We look for a crystal with an ionisation energy of 6.796 eV within 0.100 eV among 12 films with (010) faces. Each candidate gets its own PBE calculation in VASP.

For each candidate, the table gives the band gap known from earlier calculations.

```
candidate,crystal structure,film,band gap (eV)
Y2O3(010),Pbcn,11.6 Å,2.8
Al2GaIn2As5(010),Cm,6.3 Å,0.5
ZrTiPb2O6(010),Amm2,8.0 Å,2.5
AlInCu2O4(010),C2/m,4.6 Å,0.4
La2MgTiO6(010),P2_1/c,8.5 Å,3.0
CaF2(010),Pmc2_1,16.7 Å,5.7
KCdCl3(010),Pnma,4.1 Å,4.2
MgWO4(010),P2/c,5.8 Å,3.9
CaTi2O5(010),Pmmn,17.6 Å,2.7
InCuTe2(010),C2/m,4.1 Å,1.5
Cd2SiO4(010),Pbam,14.6 Å,0.5
Ge4SnTe4S(010),Cm,8.4 Å,0.8
```

For films with (010) faces, earlier results link a larger band gap mostly to a higher ionisation energy. We pick candidates with this in mind. We start with KCdCl3(010), which gives 7.552 eV. We need a smaller band gap and take La2MgTiO6(010), with 3.0 eV. It returns 5.722 eV. A straight line through the last two results places the target at a band gap of about 3.7 eV. Among the remaining candidates, MgWO4(010) comes nearest, with 3.9 eV, and gives 7.143 eV. After three runs, the search stops short of the target of 6.796 eV. Together, the rule and the results place the band gap between 3.0 eV and 3.9 eV, but no untried candidate lies in that interval. MgWO4(010) comes closest, at 7.143 eV.